We ask what share of P replaced by Sb brings the mean nearest-neighbour distance of ZnSnP2 (I-42d) to 2.473 Å, allowing a deviation of 0.010 Å. The answer is sought through calculations with PET-OMAD-S in UPET 0.3.1. The calculations, however, can be carried out only at the settings 0, 25, 50, 75 and 100 %, and the answer must therefore be sought among these values.

A first calculation at 25 % yields 2.431 Å. This is too low, and since a single run does not show which way to go, a second run is made at 75 %. It gives 2.504 Å. A straight line through the last two runs reaches the target at about 54 %. The nearest available setting is 50 %, which gives 2.466 Å. That is close enough to 2.473 Å, so no further run is needed.